We searched 8 crystals of space group Cm that contain antimony for a minimum direct gap of 0.35 eV (tolerance 0.03 eV), calculating one candidate after another with rSCAN in VASP. The geometries used here come from an earlier relaxation with r2SCAN. Each candidate's mean atomic mass, already known, is given below.

```
candidate,mean atomic mass (u)
Al6Sb5As,70.47
InGe2SbTe5,113.32
GaGe2SbTe5,108.30
ScGe2SbTe5,105.55
Al5GaSb2P4,47.67
Ge2BiSbTe5,123.78
Al2GaBSb4,77.69
ScAl2GaSb4,81.96
```

Earlier results for crystals of space group Cm that contain antimony suggest that the minimum direct gap is mostly smaller where the mean atomic mass is higher, and the search uses this as a guide.

We began with ScAl2GaSb4, which gives 1.02 eV.

That is too high, so next is a crystal with a higher mean atomic mass: Ge2BiSbTe5, at 123.78 u. It gives 0.33 eV.

This is the crystal sought, so the search ends here.